### Finding a wanted transverse speed of sound among crystals of space group P3m1

Here the question is which of 11 crystals of space group P3m1 has a transverse speed of sound of 2.67 km/s, within 0.09 km/s. To answer it, I calculate the transverse speed of sound with PBEsol in the unnamed code, one crystal at a time.

The table below gives the mean atomic mass of each candidate, which is known in advance.

| candidate | mean atomic mass (u) |
|---|---|
| TiV2MoN4 | 38 |
| Al5GaAs3N3 | 39 |
| ZrCdN2 | 58 |
| In2Cu2Au | 111 |
| WMoB | 97 |
| Y3ScAl4In4N12 | 44 |
| GaInAs2 | 84 |
| GaCuAg | 80 |
| In3NiPd | 102 |
| Mg2ZnCdTe4 | 92 |
| InAgSeS | 83 |

For crystals of space group P3m1, earlier results suggest that the transverse speed of sound is mostly lower where the mean atomic mass is higher. I let this guide the search.

I start with Mg2ZnCdTe4, whose transverse speed of sound comes out as 1.68 km/s. Since the value is too low, I choose a crystal with a lower mean atomic mass, namely GaCuAg at 80 u. Its result is 1.75 km/s. That is too low, so I turn to a crystal with a lower mean atomic mass: ZrCdN2, whose mean atomic mass is 58 u. It gives 2.87 km/s. After three runs, I end the search here. Going by the results so far and the rule I used to choose candidates, the crystal I am looking for should have a mean atomic mass between 58 u and 80 u. None of the crystals I have not yet tried falls in that range. The closest I came was ZrCdN2, with 2.87 km/s.